The question is at which share of Sc replaced by Ni the lattice parameter a of ScAl (CsCl type) reaches 3.3306 Å, within 0.0200 Å. Calculations with PBEsol in Quantum ESPRESSO answer it. No runs can be made at settings other than 0, 25, 75 and 100 %.

A first run at 100 % gives 2.8617 Å.

Step one took the extreme setting. The value came out too low. This leaves settings on a single side. 25 % is chosen next. The result is 3.2530 Å.

Drawing a straight line through the last two runs puts the target at about 10 %. The run is made at 0 %, as close as possible. It gives 3.3426 Å.

The target of 3.3306 Å is met within the tolerance. The search stops here.